Aim: find the biaxial strain in the (001) plane at which NiCu2Sn (Cmcm) has a density of 8.99 g/cm³, within 0.01 g/cm³, using PBE in VASP. The only available settings are -1, -0.5, 0, +0.5 and +1 %.

The first run, at -1 %, gives 9.13 g/cm³.

The value so far is too high. Since stretching a crystal usually lowers its density, the next run uses 0 %, which gives 9.04 g/cm³.

A straight line through the last two runs reaches the target at about +0.56 %. The nearest available setting, +0.5 %, gives 8.99 g/cm³.

The target, 8.99 g/cm³, is reached within tolerance, so the search ends here after three runs.